Calculations with PBEsol in GPAW were used to find the thickness of a film with (11-20) faces giving MgZnO2 (P3m1) a band gap of 2.07 eV, within 0.01 eV. The set of settings was fixed in advance at 4.9, 6.5, 8.2 and 9.8 Å, so runs could be made at these values only.

The first run, at 4.9 Å, gave 2.27 eV.

With the first run already at the end of the available settings and its result too high, only one side was left to search. The run at 6.5 Å followed and gave 2.23 eV.

The direction was right but the step too short. The next run, at 9.8 Å, gave 2.07 eV.

The result fell within the tolerance, and no further runs were needed.